Calculations with PBE in SIESTA are used to find the pressure that gives Rb2TaNbO6 (Pmm2) a mean nearest-neighbour distance of 2.1144 Å, with a tolerance of 0.0010 Å. Runs are available at 0, 5, 10 and 20 GPa and at no intermediate or further settings.

A first run at 20 GPa results in 2.1354 Å. With the first run at the edge of the range giving too high a value, the search could only move in one direction. 5 GPa was therefore used next and gave 2.1150 Å. This is sufficiently close to the target of 2.1144 Å, so the search ends after two runs.